## Sn2Se3S (P2/m): setting the density of states near the Fermi level by changing the share of Se replaced by Te

For Sn2Se3S (P2/m), the share of Se replaced by Te is changed until the density of states near the Fermi level is 0.50 states/eV per atom, within 0.01 states/eV per atom. All runs are done with PBEsol+D3(BJ) in GPAW 26.7.0. The crystal structures were relaxed beforehand with another method, PBE+D3(BJ). Only the values 16.7, 66.7, 83.3 and 100 % can be sampled in the calculations.

We start at 83.3 %. The result is 0.48 states/eV per atom.

The result is below the target. A single run cannot show the direction, so the next run is at 16.7 %. It gives 0.17 states/eV per atom.

The direction was wrong. A run on the other side, at 100 %, gives 0.50 states/eV per atom.

This result lies close enough to the target of 0.50 states/eV per atom. The search stops after three runs.